The question is which of 10 silver-doped crystals that contain sulfur has a change in volume per atom of -0.560 %, within 0.090 %. It is answered by calculating the change in volume per atom of the candidates one by one, with PET-OMAD-S in UPET.

For each candidate, the distance to the site's neighbours has been calculated before. The values are as follows.

| candidate | crystal structure | defect | mean distance to neighbours (Å) |
|---|---|---|---|
| ZnS | R3m | Ag-doped, cell of 30 atoms | 2.451 |
| Cu2HgSnS4 | I-42m | Ag-doped, cell of 32 atoms | 2.486 |
| MgHgS2 | Cm | Ag-doped, cell of 32 atoms | 2.486 |
| ZnCdSeS | Pmm2 | Ag-doped, cell of 32 atoms | 2.531 |
| SnPbTeS | R3m | Ag-doped, cell of 28 atoms | 2.920 |
| MgZn2CdS4 | P3m1 | Ag-doped, cell of 32 atoms | 2.447 |
| SnPb2S3 | P2_1/m | Ag-doped, cell of 24 atoms | 2.828 |
| SrPb3Se2S2 | R-3m | Ag-doped, cell of 32 atoms | 2.938 |
| CuSbS2 | Pnma | Ag-doped, cell of 32 atoms | 2.529 |
| CdZnS2 | P-4m2 | Ag-doped, cell of 32 atoms | 2.481 |

The choice of candidates can be guided by earlier results for silver-doped crystals that contain sulfur. In those, the change in volume per atom was mostly smaller when the distance to the site's neighbours was larger.

The first candidate is Ag-doped ZnS, for which a change in volume per atom of 1.157 % is obtained. The result lies above the target. For this reason Ag-doped SnPb2S3 is taken next, as its distance to the site's neighbours is larger (2.828 Å). A value of -2.925 % is obtained. The result lies below the target. For this reason Ag-doped Cu2HgSnS4 is taken next, as its distance to the site's neighbours is smaller (2.486 Å). A value of -0.891 % is obtained. This result is too low, so a crystal with a smaller distance to the site's neighbours is chosen next: Ag-doped CdZnS2, whose distance to the site's neighbours is 2.481 Å. It gives -0.612 %. This crystal is therefore the one that was looked for, and the search is complete.